At which pressure does the lattice parameter a of Sc2InN3 (P-3m1) equal 3.257 Å, within 0.001 Å? Calculations with revPBE in SIESTA settle it. Only 0, 1.5, 3 and 4.5 GPa can be used. Other settings are not available for runs.

At 0 GPa, the first calculation gives 3.275 Å. So far the result is too high. Since pressure usually shortens the lattice parameters, the search moves to 3 GPa. That run gives 3.257 Å. The result meets the target of 3.257 Å within the tolerance. The search stops after two runs.